This report covers a search for the biaxial strain in the (11-20) plane that gives Cr2FeCoO6 (R3) an in-plane stress of 1.41 GPa within 0.30 GPa, based on PBEsol calculations in the unnamed plane-wave code. No settings other than -1, -0.5, +0.5 and +1 % can be run.

A first run at −1 % gives a value of −2.87 GPa.

Status: the value is too low. It is known that more stretching needs more tensile stress. Setting −0.5 % lies on the side this indicates, and its result is −1.40 GPa.

A straight line through the two latest points meets the target near +0.46 %, so +0.5 % is chosen. Result: 1.35 GPa.

This agrees with the target within tolerance, which ends the search.

Below is the complete list of runs, in the order in which they were performed.

```
strain (%)  in-plane stress (GPa)
−1                          −2.87
−0.5                        −1.40
0.5                          1.35
```